What we set out to find was the strain along [110] under uniaxial stress that brought the uniaxial stress of AlRu (CsCl type) to -8.2 GPa within 0.8 GPa, using r2SCAN calculations in the unnamed plane-wave code. Only the settings -2.4, -1.2, +1.2 and +2.4 % are admissible for the calculations.

To begin with we ran at -1.2 %, and the result was -3.9 GPa.

At this point the value was too high. We knew that more stretching needs more tensile stress, so we moved to -2.4 %, which gave -8.0 GPa. This was close enough to -8.2 GPa, so no further runs were needed.